**Finding a target surface energy among films that contain indium**

Among 16 films that contain indium, we seek one whose surface energy is 1.513 J/m², to within 0.050 J/m². Runs in VASP 6.6.1 with PBEsol give the surface energy candidate by candidate.

The table lists the mean nearest-neighbour distance of every candidate, taken from earlier calculations.

| candidate | crystal structure | film | mean nearest-neighbour distance (Å) |
|---|---|---|---|
| Sc2InN3(001) | Immm | 14.4 Å | 2.1747 |
| In5SbP4(11-20) | R3m | 8.5 Å | 2.5551 |
| GaInAsP(11-20) | R3m | 6.1 Å | 2.4327 |
| ScInCu2O4(010) | C2/m | 4.9 Å | 1.8729 |
| GaIn4P5(100) | Imm2 | 4.1 Å | 2.4116 |
| Ga4InP5(11-20) | R3m | 5.9 Å | 2.3539 |
| InNi2Sb(100) | Pmn2_1 | 7.7 Å | 2.5255 |
| In3As2P(100) | Imm2 | 8.5 Å | 2.5602 |
| AlIn2N3(100) | Cmc2_1 | 15.3 Å | 1.9706 |
| GaIn3Bi4(001) | I-42m | 14.7 Å | 2.9821 |
| BaIn2SiGe(100) | I4mm | 9.2 Å | 2.8394 |
| GaInAsN(11-20) | R3m | 5.4 Å | 2.1521 |
| In2TeS(100) | Pmn2_1 | 6.3 Å | 2.6011 |
| AlInAs2(11-20) | R3m | 6.2 Å | 2.5135 |
| InN(10-10) | wurtzite | 6.1 Å | 2.0691 |
| AlInO3(11-20) | R3m | 4.9 Å | 1.8692 |

Earlier results for films that contain indium show a trend: as the mean nearest-neighbour distance grows, the surface energy mostly falls. This trend steers the choice of the next candidate.

We start with GaInAsN(11-20). Its surface energy comes out as 0.274 J/m². The result falls short of the target. We move to a smaller mean nearest-neighbour distance and pick AlInO3(11-20) (1.8692 Å), which gives 1.492 J/m². This is the crystal sought. The search takes two runs in all.